We search 12 crystals of space group P2/m that contain iridium for one with a density of 12.8 g/cm³ within 0.3 g/cm³, calculating density with PBEsol in VASP 6.6.1 for one candidate at a time.

Prior values of mean atomic mass for every candidate are given in the table below.

```
candidate    mean atomic mass (u)
Co2RhIr                    103.25
HfIrRu2O8                   58.40
Ir2RuMoSi8                  67.18
Co4PdPt2Ir                 115.57
Co4NiCu2Ir                  76.72
Co3PdIr                     95.09
Ir3WO8                      74.04
Fe3NiPt3Ir                 125.46
NiIrRu2                    113.26
Fe2NiIr                     90.65
NiPdIrRuSi8                 56.92
Al6Cu4IrRu                  59.11
```

The selection is guided by earlier results for crystals of space group P2/m that contain iridium: in these, mean atomic mass and density mostly increase together. The first calculation, for NiPdIrRuSi8, yields 6.4 g/cm³. The result is too low. Next is a crystal with a higher mean atomic mass: NiIrRu2, with 113.26 u. It gives 14.6 g/cm³. Assuming a straight line through the last two results, the target lies at a mean atomic mass of about 100.89 u. Co2RhIr (103.25 u) is closest and yields 13.5 g/cm³. A linear estimate in mean atomic mass gives about 96.88 u. The best match left is Co3PdIr (95.09 u), with 12.9 g/cm³. This crystal meets the criterion. The search ends after four runs.